### A search over biaxial strain in the (0001) plane for a chosen maximum zone-centre phonon frequency without LO shift of InSe (P6_3/mmc)

This search concerned the biaxial strain in the (0001) plane needed for InSe (P6_3/mmc) to reach a maximum zone-centre phonon frequency without LO shift of 210 cm⁻¹, within 1 cm⁻¹. The maximum zone-centre phonon frequency without LO shift was calculated with rev-vdW-DF2, using VASP. Runs were possible at -2, -1, 0, +1 and +2 % and at no intermediate or further settings.

At -2 %, the first run gave 226 cm⁻¹. Since the first run was at the limit of the range and gave too high a value, every remaining candidate lay on one side of it. The following run used -1 % and returned 223 cm⁻¹. That step moved towards the target without reaching it, and a run further on, at 0 %, gave 219 cm⁻¹. A linear estimate from the last two runs put the target at about +2.2 %, so the next run was made at the nearest available setting, +2 %. It gave 210 cm⁻¹. With 210 cm⁻¹ at +2 %, the target was met, after four runs.